The question: at which biaxial strain in the (0001) plane does the in-plane stress of Rh3Pb2S2 (R-3m) reach −1.66 GPa, within 0.30 GPa? Calculations with MACE-MPA-0 in MACE answer it. Runs are available only at -2, -1, +1 and +2 %.

We begin at +1 %. The result is 1.55 GPa.

At this point the value is too high. A known fact helps here: more stretching needs more tensile stress. It points the search toward −2 %. The value for −2 % is −3.90 GPa.

A linear estimate from the last two runs points to about −0.8 %. The closest setting we can use is −1 %. The result there is −1.82 GPa.

The target was −1.66 GPa. This result lies within the tolerance, so we stop after three runs.

Here is the full list of runs, in the order in which they were made.

| strain (%) | in-plane stress (GPa) |
|---|---|
| 1 | 1.55 |
| −2 | −3.90 |
| −1 | −1.82 |